What we set out to find was the pressure that brought the volume per atom of BaZrO3 (cubic perovskite) to 14.34 Å³ within 0.02 Å³, using LDA calculations in Quantum ESPRESSO. Only the settings 0, 1.5, 3 and 4.5 GPa are admissible for the calculations.

We opened with a run at 3 GPa. It returned 14.09 Å³. Since pressure lowers the volume per atom, and our value was too low, we went to 1.5 GPa next. It came out at 14.21 Å³. The linear estimate from the last two runs put the target at about -0.1 GPa, so we went to 0 GPa, the nearest available setting. That gave 14.33 Å³. This was close enough to 14.34 Å³, so no further runs were needed.

Here are all the runs we just went through, in the order we did them.

| pressure (GPa) | volume per atom (Å³) |
|---|---|
| 3 | 14.09 |
| 1.5 | 14.21 |
| 0 | 14.33 |